Tuning the volume per atom of BeO (wurtzite) by adjusting the biaxial strain in the (0001) plane

The target is a volume per atom of 6.82 Å³ for BeO (wurtzite), to within 0.01 Å³. Runs with r2SCAN in VASP at different values of the biaxial strain in the (0001) plane are used to locate it. The available settings for this search are -1.5, -1, -0.5 and 0 %, so the answer has to be taken from these alone.

Starting at 0 %, we obtain 6.88 Å³. With the value too high, the choice of the next setting follows from the fact that stretching a crystal usually gives it more volume. Accordingly, -1 % is tried next, and it yields 6.76 Å³. A straight line through the last two runs reaches the target at about -0.50 %. The nearest available setting is -0.5 %, which gives 6.82 Å³. This is within the tolerance, and the search ends with three runs in total.